This search identifies, among 11 crystals that contain indium, a crystal whose mean nearest-neighbour distance equals 2.58 Å within 0.01 Å, calculating one candidate at a time (PBEsol, VASP 6.6.1).

The mean atomic mass, already known, is listed for each candidate:

```
candidate       structure  mean atomic mass (u)
LiInSn2O6              R3                 45.52
AlGa3In2Sb3As3         P1                 87.99
GaInCd4Ag2Se8        Amm2                 92.61
In2Ni3Cu3            Pmm2                 74.54
Ga3InB2P6           P-4m2                 44.29
Al3Ga2In3As6P2         Pm                 67.27
InAgS2               P3m1                 71.70
Ga3InP4             I-42m                 55.99
AlGaInSbAs2            Pm                 80.52
Al5In3Bi2Sb4P2         Cm                 90.39
AlIn3Sb4             Amm2                107.31
```

Guided by earlier results, in which crystals that contain indium with a higher mean atomic mass mostly show a larger mean nearest-neighbour distance, the search proceeds accordingly.

The calculation begins with Ga3InP4 and yields 2.38 Å. To raise the result, the next candidate has a higher mean atomic mass: In2Ni3Cu3 at 74.54 u, yielding 2.54 Å. A linear estimate places the target near a mean atomic mass of 79.18 u. The closest remaining candidate, AlGaInSbAs2 at 80.52 u, yields 2.53 Å. The step to AlGaInSbAs2 went the wrong way, showing that the mean atomic mass is not all that counts. We continue. To raise the result, the next candidate has a higher mean atomic mass: Al5In3Bi2Sb4P2 at 90.39 u, yielding 2.57 Å. With this result, the crystal matching 2.58 Å is found.